The goal is a density of 3.686 g/cm³, within 0.020 g/cm³, for MnS (wurtzite). The setting to adjust is the pressure, and each run uses PBEsol in GPAW 26.7.0. For this exercise, the available settings are limited to 0, 1.5, 3, 4.5 and 6 GPa.

The first run, at 0 GPa, gives 3.399 g/cm³.

So far the result is too low, and it is known that pressure raises the density. The search therefore continues with 1.5 GPa and obtains 3.506 g/cm³.

A straight line through the last two runs reaches the target at about 4.0 GPa. The nearest available setting is 4.5 GPa, which gives 3.747 g/cm³.

Between 1.5 GPa and 4.5 GPa the target must be crossed, so we run at 3 GPa and obtain 3.640 g/cm³.

Since 3.686 g/cm³ lies between the results for the adjacent settings 3 GPa and 4.5 GPa, and neither is within the tolerance, no available setting fits. The best we can report is 3 GPa, giving 3.640 g/cm³. Linear interpolation between the two suggests about 3.6 GPa.